The task is to find the share of Se replaced by P that gives LaSe (rock salt) a heat capacity at 300 K of 23.77 J/(K·mol of atoms) within 0.06 J/(K·mol of atoms). Each run is a PBEsol calculation in VASP. We can run the calculations at 0, 25, 50, 75 and 100 % and at no other setting.

The first run, at 50 %, gives 24.37 J/(K·mol of atoms). The value is above the target. With a single point the direction is unknown, so I tried 25 % next, which gives 24.65 J/(K·mol of atoms). The direction was wrong. A run on the other side, at 100 %, gives 23.77 J/(K·mol of atoms). That result is within the tolerance of the target, which ends the search.